# Among crystals of space group P3m1 that contain silicon, one with the right transverse speed of sound

To find which of 11 crystals of space group P3m1 that contain silicon reaches a transverse speed of sound of 2.27 km/s, to within 0.10 km/s, the candidates go through MACE-MPA-0 calculations in MACE one at a time.

The following table lists the known mean atomic mass of each candidate.

| candidate | mean atomic mass (u) |
|---|---|
| TiNb2SiC4 | 38.73 |
| Pt3Ir5Si4 | 138.22 |
| Ni7Si2Ge2 | 55.66 |
| Si7C5 | 21.39 |
| Ni6Pt2Si3Ge | 74.93 |
| NbSiN2 | 37.25 |
| Mg4SiGeO8 | 23.28 |
| Si7GeSnC7 | 29.50 |
| MgSiAs2 | 50.56 |
| RuMoSiC | 59.28 |
| CoNiPdSi6 | 43.62 |

Earlier results for crystals of space group P3m1 that contain silicon show that those with a higher mean atomic mass mostly have a lower transverse speed of sound. This guides the choice of the next candidate.

Calculated first, MgSiAs2 yields a transverse speed of sound of 1.91 km/s.

The value is below the target, so the next choice is TiNb2SiC4, with a lower mean atomic mass of 38.73 u, and it gives 3.03 km/s.

The last two results, taken along a straight line, suggest a mean atomic mass of about 46.76 u. Among the remaining candidates, CoNiPdSi6 with 43.62 u lies closest. Its result is 2.91 km/s.

With a target of 2.27 km/s, the search comes up empty. Judging by the results and the rule that shaped the search, a suitable crystal would need a mean atomic mass between 43.62 u and 50.56 u. Among the candidates not yet tried, none lies in that band. The nearest result remains that of MgSiAs2, at 1.91 km/s.